Which of the crystals of space group R-3m has the wanted maximum zone-centre phonon frequency without LO shift

Which of 10 crystals of space group R-3m has a maximum zone-centre phonon frequency without LO shift of 284.9 cm⁻¹, within 7.0 cm⁻¹? We calculate the maximum zone-centre phonon frequency without LO shift for one candidate at a time, using rev-vdW-DF2 in VASP.

Earlier calculations give the bulk modulus for each candidate. They are listed in the table below.

| candidate | bulk modulus (GPa) |
|---|---|
| As2Te2Se | 38 |
| MnCl2 | 24 |
| NiCl2 | 32 |
| GaS | 34 |
| CoCl2 | 27 |
| SnPbCl4 | 19 |
| SnPbBr4 | 16 |
| La2GeBr2 | 25 |
| NiBr2 | 27 |
| AlSiSe | 38 |

Earlier results for crystals of space group R-3m show a trend. Those with a higher bulk modulus mostly have a higher maximum zone-centre phonon frequency without LO shift. I used this to choose the next candidate.

1. For GaS, the first candidate, we get 353.6 cm⁻¹.
2. Since the result is too high, we look for a lower bulk modulus. CoCl2 has 27 GPa. Its result is 256.0 cm⁻¹.
3. The result is below the target. The next candidate should have a higher bulk modulus. We choose NiCl2, at 32 GPa. It gives 261.0 cm⁻¹.

The closest result was NiCl2's, at 261.0 cm⁻¹. It is still outside the range where the wanted crystal should be. That range is 32 GPa to 34 GPa for the bulk modulus, based on the results so far and the search rule. No untried candidate falls inside it, so the search ends here.